### Adjustment of biaxial strain in the (001) plane to obtain a given mean nearest-neighbour distance in CoNi3B2 (Fmm2)

This section determines the biaxial strain in the (001) plane at which the mean nearest-neighbour distance of CoNi3B2 (Fmm2) reaches 2.124 Å, within 0.001 Å. The question is answered by calculations with PBE in VASP 6.6.1. Calculations can be performed only at the following settings: -0.75, 0, +0.75 and +1.5 %.

A first calculation is carried out at +0.75 % and returns 2.129 Å.

The result so far is too high. The relation that stretching a crystal usually moves its atoms apart determines the side on which the search continues, and the calculation at 0 % yields 2.124 Å. The target is thereby reached within the tolerance, and the search closes after two runs.